The aim here is to find the share of N replaced by O at which the maximum gap near the Fermi level of Si3N4 (P6_3/m) reaches 4.837 eV, to within 0.030 eV. This was done with calculations using r2SCAN+rVV10 in VASP. The geometries come from an earlier relaxation with PBEsol. For this part of the report, the only settings that could be modelled were 0, 4.17, 6.25 and 12.5 %.

At 0 %, the first calculation gives 4.934 eV.

The first run used the setting at one end of the available range, and the value it gave was too high. This meant that only the settings on one side of it were left to try, so the next run used 4.17 %, which gave 4.848 eV.

Since this is within the tolerance, the search stopped at this point, having taken two runs.